**Screening crystals of space group Imm2 for a target band gap**

To find which of 12 crystals of space group Imm2 reaches a band gap of 1.8 eV (within 0.1 eV), candidates were run one by one with r2SCAN in VASP. Known values of the volume per atom, from earlier calculations, are as follows.

| candidate | volume per atom (Å³) |
|---|---|
| CuSb | 24.39 |
| TiO2 | 11.40 |
| Ga3AsP2 | 21.04 |
| NbTe | 32.23 |
| GaP | 20.28 |
| YAl3N4 | 11.62 |
| Al3Sb2P | 26.14 |
| RuTe | 25.04 |
| CdTe | 35.25 |
| CeO2 | 13.40 |
| ScAl3N4 | 10.66 |
| Al2InN3 | 11.91 |

Guided by earlier results for crystals of space group Imm2, where a larger volume per atom mostly came with a smaller band gap, the search picks candidates accordingly.

1. First up is Al2InN3, at 2.2 eV.
2. With the result too high, the search moves to GaP, whose volume per atom is 20.28 Å³, a larger value. It yields 1.9 eV.

Target of 1.8 eV met. This crystal is the one the search was after.